Among 12 crystals that contain nickel, we look for a density of 4.37 g/cm³ within 0.20 g/cm³. Candidates are run one after another, with SevenNet-0 in SevenNet 0.13.0. For all candidates, the mean atomic mass is known in advance:

| candidate | mean atomic mass (u) |
|---|---|
| NiCu5 (C2/m) | 62.7 |
| MnNi (P4/mmm) | 56.8 |
| Fe2Ni9Pt (Cmmm) | 69.6 |
| NiCu (CsCl type) | 61.1 |
| YFeNi3Pt (P-6m2) | 86.0 |
| In2Ni (I4/mcm) | 96.1 |
| FeNiF4 (Cmmm) | 31.8 |
| MgNiCu (P3m1) | 48.8 |
| CoNiPd2Si8 (Pmmm) | 46.3 |
| CoNiCuRh (Cm) | 71.0 |
| CoNiAs2 (P-3m1) | 66.9 |
| Na2CoNiO4 (P-3m1) | 28.5 |

Earlier results show a trend for crystals that contain nickel. A higher mean atomic mass usually comes with a higher density. We choose candidates with this in mind.

We start with In2Ni, which gives 8.17 g/cm³.

Since the result is too high, the next candidate has a lower mean atomic mass: NiCu, at 61.1 u, giving 8.95 g/cm³.

NiCu goes the wrong way, against the rule of thumb. The mean atomic mass alone does not decide the result. Since the result is too high, the next candidate has a lower mean atomic mass: FeNiF4, at 31.8 u, giving 4.34 g/cm³.

The target is met by FeNiF4, at 4.34 g/cm³, after three runs.